Which of the crystals of space group Imm2 has the wanted band gap

A band gap of 1.725 eV, to within 0.100 eV, is wanted from among 11 crystals of space group Imm2. The band gap is worked out in VASP 6.6.1 with rSCAN, one crystal at a time. Relaxation of the structures was done first, with PBEsol. The candidates, with their known mean atomic mass:

| candidate | mean atomic mass (u) |
|---|---|
| GaIn4As5 | 90.36 |
| ZrHfNbN3 | 67.44 |
| ZnCd2Hg2S5 | 85.17 |
| ScIn2SbTe3Se3 | 101.61 |
| Al5As2P3 | 37.77 |
| TiSnPb2O6 | 67.70 |
| ZrTiNbN3 | 45.67 |
| CaMgTi2O6 | 25.61 |
| ZrNbVN3 | 46.18 |
| La2InSi2Pb | 109.33 |
| Si2GeSnO8 | 31.29 |

Among crystals of space group Imm2, a higher mean atomic mass has mostly gone with a smaller band gap in earlier results. The search uses this as a guide, within crystals of space group Imm2.

The search starts with ZnCd2Hg2S5, whose band gap comes out at 0.886 eV.

The result falls short. Choosing a lower mean atomic mass leads to ZrHfNbN3 (67.44 u), which gives 0.000 eV.

This breaks the rule of thumb, as ZrHfNbN3 lies further from the target. Mean atomic mass is not everything, so the search carries on. Since the value is too low, Si2GeSnO8 is chosen for its lower mean atomic mass of 31.29 u. Its result is 3.310 eV.

Linear estimate from the last two results: a mean atomic mass of about 48.60 u. The closest remaining candidate is ZrNbVN3, at 46.18 u. It gives 0.000 eV.

On a linear estimate the target needs a mean atomic mass of about 38.42 u. Among the remaining candidates, Al5As2P3 is closest at 37.77 u. Its result is 1.767 eV.

The crystal matches the target of 1.725 eV, so no further crystals need checking.